Question: at which strain along [1-100] under uniaxial stress does the volume per atom of ScInN2 (R-3m) reach 12.60 Å³, within 0.02 Å³? Calculations with PBE in VASP 6.6.1 are used to find out. We can set up runs at 0, +1.5, +3 and +4.5 % and at no other setting.

Run 1, at +1.5 %, yields 12.38 Å³. Current value too low. As stretching a crystal usually gives it more volume, +4.5 % is the setting to try now. It gives 12.60 Å³. This meets the target of 12.60 Å³. Search ends.